Among 8 films with (11-20) faces, one with an ionisation energy of 7.476 eV (tolerance 0.070 eV) is wanted. Candidates are calculated singly with HSE06 in the unnamed plane-wave code. Structure relaxation was done earlier, with LDA. Known values of band gap from earlier calculations are collected here for all candidates.

| candidate | crystal structure | film | band gap (eV) |
|---|---|---|---|
| Zn2AsBr(11-20) | R3m | 8.1 Å | 2.11 |
| ScInO3(11-20) | R-3 | 10.7 Å | 3.91 |
| MgSnN2(11-20) | R3m | 10.1 Å | 1.19 |
| Si2Ge3Sn(11-20) | P3m1 | 6.0 Å, H-capped | 2.08 |
| GaSb(11-20) | – | 8 Å, Sb at the surface | 1.45 |
| Ga2SbP(11-20) | – | 8 Å, P at the surface | 1.93 |
| Ga2SbAs(11-20) | – | 8 Å, As at the surface | 1.76 |
| In2S3(11-20) | R-3 | 6.5 Å | 2.75 |

In earlier results for films with (11-20) faces, the ionisation energy is mostly higher where the band gap is larger. The search relies on this within these crystals.

First, Ga2SbAs(11-20) is calculated, giving an ionisation energy of 5.388 eV. Since the value is too low, we choose ScInO3(11-20), whose band gap is larger at 3.91 eV. The result is 7.502 eV. This crystal matches the target of 7.476 eV, and the search ends after two runs.